## Finding a target substitution energy among gold-doped crystals that contain selenium

Target: a substitution energy of 2.083 eV, within 0.070 eV. Candidates: 10 gold-doped crystals that contain selenium. Method: PBEsol in the unnamed plane-wave code, one calculation at a time. Each candidate has a known distance to the site's neighbours from earlier work. The values are these:

```
candidate     crystal structure                      defect  mean distance to neighbours (Å)
CuAgHgSiSe4                 I-4  Au-doped, cell of 32 atoms                           2.5883
Ge2Sn4Te3Se3                 Pm  Au-doped, cell of 24 atoms                           2.9313
Bi2SeO2                  I4/mmm  Au-doped, cell of 25 atoms                           2.5460
MgZn6Te2Se5                 R3m  Au-doped, cell of 42 atoms                           2.6536
Cd3Hg3Te4Se2                 Cm  Au-doped, cell of 24 atoms                           2.6819
GaCuSe2                   I-42d  Au-doped, cell of 40 atoms                           2.5473
ZnCu2SiSe4                  I-4  Au-doped, cell of 32 atoms                           2.5298
Cu2ZnSnSe4                I-42m  Au-doped, cell of 32 atoms                           2.5490
SnPbSe2                      P1  Au-doped, cell of 24 atoms                           2.9172
Mg3Zn3SeS5                 P3m1  Au-doped, cell of 36 atoms                           2.5141
```

In gold-doped crystals that contain selenium, the substitution energy is mostly lower where the distance to the site's neighbours is larger. Earlier results show this, and we use it to choose.

For Au-doped Cd3Hg3Te4Se2, the first candidate, the calculation gives 0.613 eV. Since the result is too low, the next candidate has a smaller distance to the site's neighbours. This is Au-doped Mg3Zn3SeS5, with 2.5141 Å. Its result: 2.321 eV. From the last two results, a straight line gives a distance to the site's neighbours of about 2.5375 Å. The candidate Au-doped ZnCu2SiSe4, at 2.5298 Å, is nearest. It gives 1.622 eV. Summary of the search. Expected range of the distance to the site's neighbours: 2.5141 Å to 2.5298 Å. Untried candidates in that range: none. Closest result: Au-doped Mg3Zn3SeS5, with 2.321 eV. The search ends without finding the wanted crystal.